Finding the pressure that gives LiCu4As2P (P4/mmm) the wanted lattice parameter a

I am searching for the pressure that brings the lattice parameter a of LiCu4As2P (P4/mmm) to 3.3055 Å, within 0.0200 Å. Each run is a PET-OMAD-S calculation in UPET 0.3.1. Runs are possible at 0, 4, 8, 12 and 16 GPa and at no other setting.

The first run, at 0 GPa, gives 3.7463 Å. Result is too high. From physics, pressure usually shortens the lattice parameters. Next I ran 8 GPa, and it gave 3.4391 Å.

By a straight line through the last two results, the target lies at about 11.5 GPa. I ran the nearest setting, 12 GPa, and got 3.3543 Å. A straight line through the last two runs reaches the target at about 14.3 GPa. The nearest setting available is 16 GPa, which gives 3.3030 Å. Good enough: the result is within tolerance, and I made four runs in total.